# Mean nearest-neighbour distance of Ru (hcp) as a function of biaxial strain in the (10-10) plane

We look for the biaxial strain in the (10-10) plane at which Ru (hcp) has a mean nearest-neighbour distance of 2.645 Å. A deviation of up to 0.002 Å is accepted. Each run is an r2SCAN calculation with VASP 6.6.1. Runs are only possible at 0, +0.75, +1.5 and +2.25 %.

At +1.5 %, the first calculation gives 2.666 Å. So far the result is too high. From physics, stretching a crystal usually moves its atoms apart. The next setting is chosen on the side this points to. 0 % gives 2.644 Å. That is within the tolerance of the target. The search ends here.